We search among 11 crystals of space group Pnma that contain oxygen for a crystal with a band gap of 4.61 eV, within 0.20 eV. We calculate the band gap for one candidate at a time with PBE in GPAW. The crystal structures come from a prior relaxation with PBEsol. The following table gives the known mean atomic mass of each candidate.

| candidate | mean atomic mass (u) |
|---|---|
| V2PbO6 | 45.0 |
| Al2SiO5 | 20.3 |
| ZrO2 | 41.1 |
| Al2O3 | 20.4 |
| SnTeO4 | 51.7 |
| SnSO4 | 35.8 |
| ScAlO3 | 24.0 |
| SiO2 | 20.0 |
| SnSeO4 | 43.6 |
| Zr2N2O | 45.3 |
| Cu2HIO | 54.2 |

The choice of candidates follows a trend seen in earlier results for crystals of space group Pnma that contain oxygen. In these, a higher mean atomic mass usually comes with a smaller band gap.

1. ZrO2 comes first, with a calculated band gap of 4.08 eV.
2. The result lies below the target, which points to ScAlO3 with its lower mean atomic mass of 24.0 u. It yields 4.70 eV.

The value matches the target of 4.61 eV within the tolerance, so this crystal ends the search after two runs.